Finding the share of Ge replaced by Si that gives Ge (diamond) a target Young's modulus

This workflow looks for the share of Ge replaced by Si that brings the Young's modulus of Ge (diamond) to 115 GPa, with a tolerance of 2 GPa. The calculations use PBEsol in the unnamed plane-wave code. No run can be made at settings other than 0, 37.5, 50, 87.5 and 100 %.

The first run, at 37.5 %, gives 134 GPa. That is higher than needed. To find out which way to go, a second run is made at 50 %, with the result 139 GPa. That step was in the wrong direction, so the next run is placed on the opposite side, at 0 %. It gives 116 GPa. That is close enough to the target of 115 GPa, and the search stops after three runs.